Among 12 crystals of two elements, we seek one whose longitudinal speed of sound is 7.49 km/s within 0.20 km/s, calculating candidates one by one with LDA in SIESTA. Values of the volume per atom, known from earlier calculations, are given for each candidate in the table below.

| candidate | structure | volume per atom (Å³) |
|---|---|---|
| MgS | wurtzite | 22.368 |
| TiN | rock salt | 9.157 |
| MgCl2 | Pnnm | 20.490 |
| FeNi | P4/mmm | 10.320 |
| FeCo | CsCl type | 10.628 |
| HfSe2 | Pa-3 | 22.562 |
| HfN | rock salt | 11.120 |
| InNi | CsCl type | 14.491 |
| ZrN | rock salt | 11.634 |
| ZrO2 | I4_1/amd | 13.979 |
| Si3C5 | P-43m | 9.062 |
| BaCl2 | fluorite | 30.513 |

Among crystals of two elements, a larger volume per atom mostly goes with a lower longitudinal speed of sound, according to earlier results. The search uses this trend to pick the next candidate.

The search opens with InNi, at 4.86 km/s.

A value that is too low calls for a smaller volume per atom, so Si3C5, whose volume per atom is 9.062 Å³, is calculated next, giving 13.01 km/s.

A linear estimate from the last two results places the target near a volume per atom of 12.739 Å³. The closest remaining candidate is ZrN (11.634 Å³), which yields 8.21 km/s.

The value is too high, which points to a larger volume per atom. The next candidate, ZrO2 at 13.979 Å³, gives 6.97 km/s.

At this point the search is closed without a result. Its guiding rule and the values obtained so far require volume per atom between 11.634 Å³ and 13.979 Å³. The untried candidates all lie outside this window. The nearest computed value was ZrO2's, at 6.97 km/s.